The question addressed is which of 8 crystals that contain silicon reaches a maximum zone-centre phonon frequency without LO shift of 735.70 cm⁻¹, within 20.00 cm⁻¹. The maximum zone-centre phonon frequency without LO shift is obtained candidate by candidate from PBEsol calculations in the unnamed code.

For each candidate, the mean nearest-neighbour distance is available from earlier calculations. The values are as follows.

```
candidate    structure  mean nearest-neighbour distance (Å)
Ni5Si3Ge2         C2/m                                2.335
Zr2Ti2SiGe        P4mm                                2.610
SiC2N4           Pn-3m                                1.274
CdCu2SiSeS3         Cm                                2.246
SiGe5N8           R-3m                                1.907
CdCo6Hg2Si3       Cmmm                                2.432
Mg2SiSnN4          I-4                                1.885
Mo3SiC2       P6_3/mmc                                2.201
```

Earlier results for crystals that contain silicon show that those with a larger mean nearest-neighbour distance mostly have a lower maximum zone-centre phonon frequency without LO shift. This guides the choice of candidates. Starting with Zr2Ti2SiGe, one obtains a maximum zone-centre phonon frequency without LO shift of 360.62 cm⁻¹. As the result falls short of the target, the next candidate should have a smaller mean nearest-neighbour distance. Ni5Si3Ge2, at 2.335 Å, is chosen and yields 384.83 cm⁻¹. This is too low, so a crystal with a smaller mean nearest-neighbour distance is taken next. The choice is Mo3SiC2, with a mean nearest-neighbour distance of 2.201 Å, and it gives 627.14 cm⁻¹. Since the result is too low, the search moves to a smaller mean nearest-neighbour distance. The candidate SiGe5N8, whose mean nearest-neighbour distance is 1.907 Å, gives 849.13 cm⁻¹. The screening stops here without a result. Taken together, the computed values and the selection rule indicate a mean nearest-neighbour distance between 1.907 Å and 2.201 Å for the wanted crystal, and none of the candidates still untried lies in that range. The value closest to the target of 735.70 cm⁻¹ was 627.14 cm⁻¹, obtained for Mo3SiC2.